We look for the pressure that brings the lattice parameter c of Ni3PdSi2 (P-3m1) to 5.204 Å within 0.004 Å, using PBE in VASP. Runs are possible at 0, 1.5, 3, 4.5 and 6 GPa, and at no other setting.

We start at 0 GPa and obtain 5.291 Å. We know that pressure usually shortens the lattice parameters. With the current value too high, this points to 1.5 GPa, which yields 5.268 Å. The last two runs, joined by a straight line, reach the target near 5.7 GPa. The run at 6 GPa, the nearest setting, returns 5.206 Å. This matches the target 5.204 Å within the tolerance, so no further run is needed. The search uses three runs.